**Searching among crystals of space group Cmc2_1 for a particular density**

The task: find among 14 crystals of space group Cmc2_1 one whose density is 3.854 g/cm³, within 0.200 g/cm³. I worked through the candidates one at a time with r2SCAN in GPAW 26.7.0. Here is the mean atomic mass of each candidate, known in advance:

```
candidate  mean atomic mass (u)
LaY2AlO6                  43.97
GeSnSe2                   87.32
Na2GeS3                   35.80
Cs2S3                     72.40
La3AlO6                   53.97
Na2Se3                    56.58
Si2N2O                    20.04
Li2GeS3                   30.45
Cs2Te3                   129.72
Pt4Si3Ge                 117.15
ScTaO4                    48.32
Si3Ge2C                   40.25
Ge2N2O                    37.85
Cs2Se3                   100.55
```

Earlier results offer a useful hint for crystals of space group Cmc2_1. Those with a higher mean atomic mass mostly also have a higher density, so I chose with that in mind.

The search opens with Cs2Se3, whose density turns out to be 4.288 g/cm³.

The value is too high, so the next candidate has a lower mean atomic mass: GeSnSe2, at 87.32 u, giving 5.576 g/cm³.

The rule of thumb failed for GeSnSe2, whose result moved away from the target. So the mean atomic mass is only part of the picture, and I continued. Since the value is too high, I chose Na2Se3, with a mean atomic mass of 56.58 u, which is lower. The result is 3.806 g/cm³.

So this is the crystal the search was meant to find.